## Strain along [111] under uniaxial stress needed for a chosen transverse strain in Ga3AlN4 (P-43m)

Which strain along [111] under uniaxial stress brings the transverse strain of Ga3AlN4 (P-43m) to 0.199 % within 0.020 %? Runs with PET-OMAD-S in UPET 0.3.1 answer this. We can only run the calculations at -1, -0.5, +0.5 and +1 %.

The first run, at +0.5 %, gives −0.096 %.

Because a crystal that is stretched in one direction usually shrinks across it, a result that is too low calls for a move toward −1 %. That run gives 0.186 %. The value is close enough. The search ends after two runs.